### Search for a target electron affinity among films that contain arsenic

The question is which of 11 films that contain arsenic has an electron affinity within 0.1 eV of 4.8 eV. LDA calculations in SIESTA are done for one candidate at a time. All structures used here had previously been relaxed with PBEsol.

For each candidate, the band gap is already known from earlier calculations and is shown in the table.

| candidate | crystal structure | film | band gap (eV) |
|---|---|---|---|
| AlGaInAs3(11-20) | P3m1 | 4.1 Å | 1.7 |
| Ga2AsCl(100) | Pmn2_1 | 6.0 Å | 0.7 |
| CaAlAs(11-20) | P3m1 | 7.9 Å | 0.3 |
| In3AsN2(100) | Imm2 | 3.7 Å | 1.5 |
| Al3Ga2As3P2(010) | Cm | 4.0 Å | 1.9 |
| In5SbAs4(100) | I-4m2 | 8.8 Å | 0.7 |
| AlGa4InAs6(010) | Cm | 12.2 Å | 0.9 |
| Al3In2AsP4(11-20) | R3m | 6.0 Å | 0.5 |
| In2AsP(11-20) | R3m | 10.6 Å | 0.9 |
| AlBAsN(11-20) | R3m | 4.9 Å | 0.3 |
| GaAlAs2(11-20) | R3m | 6.0 Å | 0.2 |

For films that contain arsenic, earlier results indicate that the electron affinity is mostly smaller when the band gap is larger. This rule guided the next choice.

The first calculation is for GaAlAs2(11-20) and gives 5.1 eV. Too high a value calls for a larger band gap. The next candidate, Al3In2AsP4(11-20) with 0.5 eV, gives 5.0 eV. The value exceeds the target. Next is Ga2AsCl(100), whose band gap is larger, at 0.7 eV. The result is 4.8 eV. With this result the search is complete: this crystal is the one required.